## Searching crystals that contain tellurium for a given density

Among 10 crystals that contain tellurium, we look for one with a density of 5.53 g/cm³, within 0.10 g/cm³, calculating each candidate separately with PBEsol+D3 in SIESTA. Already available for all candidates is the mean atomic mass, shown in the table.

| candidate | structure | mean atomic mass (u) |
|---|---|---|
| InBiTeSe2 | R3m | 121.87 |
| BeTe | wurtzite | 68.31 |
| Hg5TeSe4 | I-4m2 | 144.64 |
| P2Te2Se | R-3m | 79.22 |
| MgCdTe2 | R3m | 97.98 |
| Cd2TeS | P-4m2 | 96.12 |
| Bi2Sb2Te3Se3 | Pm | 128.12 |
| MgCd2Te3 | P3m1 | 105.32 |
| Cd2HgTe3 | Pm | 134.70 |
| Hg4Te3S | Pmm2 | 152.15 |

Within crystals that contain tellurium, those with a higher mean atomic mass have mostly shown a higher density in earlier results, and this guides the search.

First in line is Hg5TeSe4, with a calculated value of 8.04 g/cm³. Too high. A lower mean atomic mass should help, so P2Te2Se (79.22 u) comes next and yields 5.59 g/cm³. The result is close enough to 5.53 g/cm³, so this crystal is the one the search was looking for.